# NaLaHfSnO6 (I-4): reaching a target minimum direct gap by varying the strain along [110] under uniaxial stress

We vary the strain along [110] under uniaxial stress for NaLaHfSnO6 (I-4). The goal is a minimum direct gap of 4.874 eV, within 0.007 eV. The calculations use r2SCAN in VASP. Only a fixed set of settings is available. These are -1.6, -0.8, 0, +0.8 and +1.6 %.

A first run at 0 % gives 4.832 eV. The value falls short of the target. A second run is needed to see the trend. At −1.6 % we get 4.873 eV. The tolerance is met. The search took two runs in total.